Picking a crystal from crystals of three elements by its minimum direct gap

One of 12 crystals of three elements is wanted with a minimum direct gap of 4.3 eV, within 0.2 eV. Candidates are calculated one at a time with mBJ, using VASP 6.6.1. All values refer to crystal structures that were relaxed beforehand with r2SCAN.

What is known beforehand is the mean atomic mass of each crystal, listed in the table below.

| candidate | structure | mean atomic mass (u) |
|---|---|---|
| Sc2Sn2O7 | Fd-3m | 39.9 |
| CaZn3O4 | Amm2 | 37.5 |
| CuAgSe | Cmcm | 83.5 |
| Ta2Pb3O8 | C2 | 85.5 |
| CaZrO3 | cubic perovskite | 35.9 |
| Ca2Cl2O | Cmmm | 33.4 |
| PbZrO3 | Amm2 | 69.3 |
| CdGeAs2 | I-42d | 83.7 |
| CuAgS | Cmcm | 67.8 |
| ZrPtGe | half-Heusler | 119.6 |
| ZrHfO4 | I4_1/a | 55.6 |
| CsSrCl3 | cubic perovskite | 65.4 |

Past results for crystals of three elements suggest that a higher mean atomic mass mostly comes with a smaller minimum direct gap. The search leans on that tendency when picking candidates.

For CsSrCl3, the first crystal tried, the result is 7.5 eV. Since the value is above the target, the search moves to a crystal with a higher mean atomic mass, namely ZrPtGe (119.6 u), which gives 2.0 eV. The result falls short, which calls for a crystal with a lower mean atomic mass. The choice falls on Ta2Pb3O8, at 85.5 u, and the calculation gives 4.2 eV. This is within the tolerance of the target value, so this crystal is the answer.